Worked example: the strain along [110] under uniaxial stress at which Zr2SiGeO8 (I-4) reaches a given uniaxial stress

At what strain along [110] under uniaxial stress does the uniaxial stress of Zr2SiGeO8 (I-4) reach 3.015 GPa, to within 0.700 GPa? We answer this with calculations using PBE in VASP. It should be borne in mind that the computations are limited to -2.4, -1.2, +1.2 and +2.4 %.

The opening run is made at +2.4 %, and it returns 6.485 GPa. Our value is too high at this stage. Since more stretching needs more tensile stress, the next setting to try is +1.2 %, and it gives 3.346 GPa. The value is now close enough to 3.015 GPa, and no further runs are needed.